A target maximum zone-centre phonon frequency without LO shift among crystals that contain sulfur

Let's find which of 12 crystals that contain sulfur reaches a maximum zone-centre phonon frequency without LO shift of 281 cm⁻¹, within 10 cm⁻¹. The maximum zone-centre phonon frequency without LO shift of each candidate comes from PET-OMAD-S in UPET, one at a time.

Here's the mean atomic mass of each candidate, known before we start.

```
candidate           mean atomic mass (u)
CdHgTeS (R3m)                      118.2
TaInSe2S2 (P2_1/c)                  86.3
Li6ZnS4 (P6_3mc)                    21.4
Zn4SeS3 (P3m1)                      54.6
Mg2Zn2Te3S (Cm)                     74.3
Hg2TeS (P-4m2)                     140.2
Mg6Se5S (Cm)                        47.7
Hg6TeSe2S3 (Cm)                    132.1
WSiS5 (I4mm)                        53.2
MgHgS2 (P4/mmm)                     72.3
CdSnSeS (R3m)                       85.5
CuAgHgPbS4 (I-4)                    88.4
```

For crystals that contain sulfur, the mean atomic mass and the maximum zone-centre phonon frequency without LO shift have mostly moved in opposite directions in earlier results: a higher mean atomic mass, a lower maximum zone-centre phonon frequency without LO shift. That tells us where to look next.

We start with Hg6TeSe2S3, and its maximum zone-centre phonon frequency without LO shift comes out at 261 cm⁻¹.

Since that's too low, we look for a lower mean atomic mass. For CdHgTeS the mean atomic mass is 118.2 u, and the result is 256 cm⁻¹.

Against what the rule of thumb suggests, CdHgTeS takes us further from the target, which shows the mean atomic mass isn't the whole story. We're under the target, so the next candidate should have a lower mean atomic mass. CuAgHgPbS4 has 88.4 u, and it comes out at 284 cm⁻¹.

This result falls within the tolerance, which makes this crystal the one being looked for.